## Sr3SbN (Pm-3m): biaxial strain in the (111) plane required for a target Young's modulus

The question is at which biaxial strain in the (111) plane the Young's modulus of Sr3SbN (Pm-3m) reaches 94.70 GPa, within 0.50 GPa. Calculations with PBEsol in Quantum ESPRESSO answer it. Calculations are available only at 0, +0.8, +1.6 and +2.4 %.

A first calculation at 0 % gives 97.95 GPa.

The first run, at the extreme end of the available settings, gives a value above the target, so only the settings on one side remain. The next is +0.8 %, which gives 94.62 GPa.

The result meets the target of 94.70 GPa within the tolerance, so the search stops here.